The aim of this numerical experiment is to find the biaxial strain in the (001) plane at which the mean nearest-neighbour distance of AlGaAsP (Pmm2) reaches 2.389 Å, within 0.001 Å, using LDA calculations in SIESTA 5.4.2. The setup permits computations at -0.5, 0, +0.5 and +1 %, and no further settings are included in the series.

We begin at +0.5 %, where the calculation yields 2.394 Å. As the current result is too high and stretching a crystal usually moves its atoms apart, the search continues on the side this indicates, with -0.5 %. That run gives 2.386 Å.

A linear estimate based on the two latest runs puts the target near -0.13 %. Running at 0 %, the nearest available setting, we obtain 2.390 Å. Since this falls inside the tolerance, the search ends, after three runs in total.